The question: at which pressure does the volume per atom of BN (zinc blende) reach 5.780 Å³, within 0.010 Å³? We answer it with r2SCAN+D3(BJ) calculations in GPAW 26.7.0. Only 0, 4, 8 and 16 GPa can be used as settings.

The first run is at 0 GPa. It gives 5.830 Å³.

So far the value is too high. Physics helps here: pressure lowers the volume per atom. The next run therefore uses 4 GPa and gives 5.773 Å³.

This meets the target of 5.780 Å³. The search took two runs.

An exact value of 5.780 Å³ would need about 3.51 GPa, by interpolation between the runs.